For SrO (rock salt), the pressure is varied until the longitudinal speed of sound is 6.256 km/s within 0.040 km/s. Each run is a PBEsol calculation in VASP 6.6.1. The settings open to us are limited to 0, 3, 6, 9 and 12 GPa.

Run one is at 0 GPa and gives 5.833 km/s. Since the first run was at the end of the range and already came out too low, the search can move in one direction only. 3 GPa gives 6.049 km/s. A straight line through the last two runs reaches the target at about 5.9 GPa. The nearest available setting is 6 GPa, which gives 6.237 km/s. With 6.237 km/s at 6 GPa, the search ends after three runs.